At which share of As replaced by P does the density of Zn2Sn2SbAs3 (C2) reach 5.03 g/cm³, within 0.03 g/cm³? Runs with r2SCAN in VASP answer this. The available settings are 0, 33.3, 66.7, 83.3 and 100 %. No other setting can be run.

A first run at 0 % yields 5.54 g/cm³. The search began at the limit of the available settings, and the result there was too high. With only one direction left open, the next run took 66.7 % and returned 5.15 g/cm³. By a straight line through the last two runs, the target lies at about 87 %. Taking the nearest setting, 83.3 %, the result is 5.04 g/cm³. That result is within the tolerance, and the search stops after three runs.